I look for a band gap of 5.45 eV, within 0.10 eV, among 8 crystals of space group I4_1/amd. The calculations are done with DD-r2SCANH in the unnamed code, one crystal at a time. Before these calculations, the structures had been relaxed with another method, namely r2SCAN.

I already know the mean atomic mass of all candidates. Here it is:

```
candidate  mean atomic mass (u)
HfCdN2                    79.73
ZrO2                      41.07
BiVO4                     53.99
LaVO4                     42.31
YVO4                      33.97
ScVO4                     26.65
LuVO4                     48.32
MgHfN2                    57.70
```

Within crystals of space group I4_1/amd, earlier results point to a trend: the mean atomic mass and the band gap mostly move in opposite directions. I choose the next candidate with this in mind. The first candidate is LaVO4. It gives 5.68 eV. Since the value lies above the target, I choose a crystal with a higher mean atomic mass. This is LuVO4 (48.32 u), which gives 5.46 eV. The crystal I was looking for is LuVO4, with 5.46 eV.